We sought the biaxial strain in the (001) plane at which the mean nearest-neighbour distance of Si3Ge (Cm) reaches 2.3525 Å, within 0.0020 Å, using Tersoff calculations in LAMMPS 22 Jul 2025. Only the settings -3, -2, -1 and 0 % are accessible in the present set of runs.

At 0 %, the initial calculation yields 2.3632 Å.
At this stage the result was too high. It is known that stretching a crystal usually moves its atoms apart, so −2 % was chosen next, giving 2.3374 Å.
From a straight line through the two most recent points, the target lies at roughly −0.8 %. At −1 %, the closest setting available, we obtain 2.3511 Å.
The result agrees with the target of 2.3525 Å within the tolerance, so the search stopped here.